This search covers 13 crystals that contain phosphorus, and the aim is a density of 4.98 g/cm³ within 0.09 g/cm³. Candidates are calculated one by one with HSE06 in VASP.

Each candidate's mean atomic mass, known beforehand, appears in the table below.

```
candidate	mean atomic mass (u)
Ga6Cu2As3PTe4 (Fmm2)	81.97
Al2AsP (Pmn2_1)	39.96
In2BP3 (Imm2)	55.56
AlCdPS (R3m)	50.61
Al2PN (Cm)	24.74
ZnGeSbP (I2_12_12_1)	72.69
NaMg4As2P (P4/mmm)	37.63
SrCa2PN (P4/mmm)	42.55
InCdPS (R3m)	72.57
Al4GaAs3P2 (Imm2)	46.44
Ga2BP3 (Imm2)	40.53
Al2Ga4Sb3P3 (P3m1)	65.92
Ga2PN (Cm)	46.11
```

The choice draws on earlier results for crystals that contain phosphorus: those with a higher mean atomic mass mostly show a higher density. For Al2AsP, the first candidate, the density comes out as 3.07 g/cm³. Too low. Next comes ZnGeSbP, whose mean atomic mass is higher, at 72.69 u, and its result is 5.01 g/cm³. This crystal is the one the search was looking for, found after two runs.